# Search for the strain along [001] under uniaxial stress at which SnO (P4/nmm) reaches a target density

For SnO (P4/nmm), the strain along [001] under uniaxial stress is varied until the density comes within 0.006 g/cm³ of 6.267 g/cm³, with each setting calculated in VASP 6.6.1 at the PBE+D3(BJ) level. Only the settings 0, +0.8, +1.6 and +2.4 % are available for runs.

At 0 %, a value of 6.396 g/cm³ is obtained in the first run. The next setting is +0.8 %, since the value so far is too high and stretching a crystal usually lowers its density. The run with +0.8 % returns 6.353 g/cm³.

A linear estimate places the target at about +2.40 %. Since +2.4 % is the nearest setting available, the next run is made there, with a result of 6.267 g/cm³. This result is accepted as within the tolerance, and the search is concluded.